Control of the volume per atom of Nb3Si (Pm-3n) by biaxial strain in the (001) plane

Using VASP 6.6.1 with r2SCAN, we search for the biaxial strain in the (001) plane that brings the volume per atom of Nb3Si (Pm-3n) to 16.43 Å³ within 0.02 Å³. Calculations are available only at -2.25, -1.5, -0.75 and 0 %.

The run at 0 % returns 16.53 Å³. With the value too high, the next step follows from physics: stretching a crystal usually gives it more volume. Hence −1.5 %, giving 16.29 Å³. Linear estimation puts the target at about −0.63 %. The nearest setting available is −0.75 %, giving 16.42 Å³. This meets the target: −0.75 % gives 16.42 Å³, after three runs in total.